Which of 14 crystals of three elements has an elastic constant C13 of 51 GPa, within 5 GPa? We calculate the elastic constant C13 with PET-OMat-S in UPET 0.3.1, one candidate after another.

The following table shows the volume per atom of each candidate, taken from earlier calculations.

| candidate | volume per atom (Å³) |
|---|---|
| CdCo4O5 (I-4m2) | 13.1 |
| YAlN2 (R-3m) | 11.5 |
| NbSiAs (P4/nmm) | 16.4 |
| GaInBi2 (P3m1) | 37.2 |
| Li3PO4 (I-42m) | 9.9 |
| Co8NiRu (P3m1) | 11.2 |
| MnFe6Co (P4/mmm) | 11.3 |
| Hg5Te4S (I4/mmm) | 28.0 |
| TiAlCu (I4mm) | 14.6 |
| PtIr3Si4 (P4mm) | 14.3 |
| Sm2TeS2 (P-3m1) | 28.2 |
| Cu4As2S (P4/mmm) | 17.1 |
| ZrTa2N3 (P-3m1) | 11.2 |
| HfCoO3 (R-3) | 11.7 |

Among crystals of three elements, a larger volume per atom mostly goes with a lower elastic constant C13, according to earlier results. The search uses this to pick the next candidate.

The first candidate is TiAlCu, and its elastic constant C13 comes out as 105 GPa. The value exceeds the target, so we move to Cu4As2S, whose volume per atom of 17.1 Å³ is larger. It gives 48 GPa. This crystal meets the target of 51 GPa, and the search stops.